**Which biaxial strain in the (010) plane gives CrI2 (P2_1) the right density**

The question here is at which biaxial strain in the (010) plane the density of CrI2 (P2_1) reaches 5.19 g/cm³, within 0.02 g/cm³. We'll answer it with PET-OMat-S+D3(BJ) calculations in UPET. Keep in mind that the choices are 0, +1.5, +3 and +4.5 %. We can't do a run at any other setting.

Our first run is at 0 %, and it comes out at 5.32 g/cm³. So far the result is too high. The physics helps here: stretching a crystal usually lowers its density. Following that, we pick +1.5 %, which comes out at 5.23 g/cm³. Good direction, so we keep going to +4.5 %, which gives 5.05 g/cm³. Somewhere between +1.5 % and +4.5 % is where we want to be. At +3 %, which lies in that range, we get 5.14 g/cm³. So the search ends without a match. The settings +1.5 % and +3 % sit next to each other and bracket 5.19 g/cm³, yet both miss the tolerance. The best we have is +1.5 % with 5.23 g/cm³, and interpolating linearly puts the target at roughly +2.2 %.